Which of 15 crystals of four elements had a minimum direct gap of 1.8 eV, to within 0.2 eV, was determined by calculating one candidate at a time with r2SCAN+rVV10 in VASP. Structural relaxation had been carried out earlier with a different method, r2SCAN.

The table below gave the known mean atomic mass of each candidate.

\begin{tabular}{lr}
\hline
candidate & mean atomic mass (u) \\
\hline
Ca2ZrSnO6 (Fm-3m) & 39 \\
ScGe4Bi3Te10 (Pm) & 124 \\
NaHf2BiO6 (R3) & 68 \\
Zn3Cd2SeS4 (R3m) & 63 \\
Mg2ZnCdO4 (P4/mmm) & 36 \\
Ba3MgNb2O9 (P-3m1) & 51 \\
BaSr2Ti3O9 (P4/mmm) & 40 \\
Na2TaNbO6 (C2) & 42 \\
ScAlGa2N4 (Pm) & 33 \\
Sc3AlInN5 (Cm) & 35 \\
KScPb2S6 (Amm2) & 69 \\
NaSrIn3P4 (P-43m) & 64 \\
GaInCdTe4 (P222) & 115 \\
Al2InSbAs2 (Imm2) & 73 \\
AlIn2Sb2As (I-4m2) & 96 \\
\hline
\end{tabular}

The choice of candidates followed earlier results for crystals of four elements, in which a higher mean atomic mass mostly came with a smaller minimum direct gap.

Calculation began with Ba3MgNb2O9, whose minimum direct gap came out at 3.4 eV. The result exceeded the target, and Al2InSbAs2, whose mean atomic mass was 73 u, was chosen for its higher mean atomic mass. It gave 0.9 eV. A linear estimate from the last two results placed the target near a mean atomic mass of 65 u. The closest remaining candidate was NaSrIn3P4, at 64 u, which gave 0.6 eV. NaSrIn3P4 did not follow the expected trend. Its result lay further from the target, showing that more than the mean atomic mass mattered, and the search continued from there. A result that low called for a lower mean atomic mass. The next candidate, Zn3Cd2SeS4, with a mean atomic mass of 63 u, gave 1.7 eV. The result matched the target of 1.8 eV within the tolerance, so this crystal was the one sought.